At which biaxial strain in the (001) plane does Ga2CdSe4 (I-4) have a mean nearest-neighbour distance of 2.452 Å? A deviation of up to 0.001 Å is accepted. The search uses r2SCAN calculations run in GPAW 26.7.0. Only the settings -3, -2, -1 and 0 % are available for runs.

At 0 %, the first run gives 2.458 Å. The current value is too high. It is known that stretching a crystal usually moves its atoms apart. The next setting is chosen on that basis. The run uses -1 %. It gives 2.455 Å. Drawing a straight line through the last two runs puts the target at about -2.0 %. The run is made at -2 %, as close as possible. It gives 2.452 Å. The tolerance is met. The search concludes with three runs in total.